### Dependence of the density of PtSnSe2S2 (P3m1) on strain along [1-100] under uniaxial stress

This section finds, by MACE-MPA-0+D3(BJ) calculations in MACE 0.3.16, the strain along [1-100] under uniaxial stress at which the density of PtSnSe2S2 (P3m1) comes within 0.004 g/cm³ of 6.719 g/cm³. Calculations are available only at -1.2, 0, +1.2 and +2.4 %.

The first run, at 0 %, gives 6.688 g/cm³. The result is too low. The next setting, -1.2 %, was taken on the side indicated by the fact that stretching a crystal usually lowers its density. It gave 6.716 g/cm³. This is within the tolerance of the target, and the search ends.